**On the pressure at which GaIn3Te4 (I422) attains a set volume per atom**

For GaIn3Te4 (I422), the pressure is varied until the volume per atom equals 32.3 Å³ within 0.1 Å³. All runs use MACE-MPA-0 in MACE. Runs can be performed at the following settings only: 0, 0.5, 1 and 1.5 GPa.

First, 1 GPa is tried, giving 31.2 Å³. So far the result is too low. It is known that pressure lowers the volume per atom. The next setting was therefore 0 GPa, which gave 32.5 Å³.

The target lies between the results at 0 GPa and 1 GPa. Next, 0.5 GPa is run, between the two, giving 31.9 Å³. The results of 0 GPa and 0.5 GPa, two neighbouring settings, lie on either side of 32.3 Å³. Neither is within the tolerance, so no setting is found. The nearer result is that of 0 GPa, 32.5 Å³. Interpolating linearly gives an estimate of about 0.17 GPa.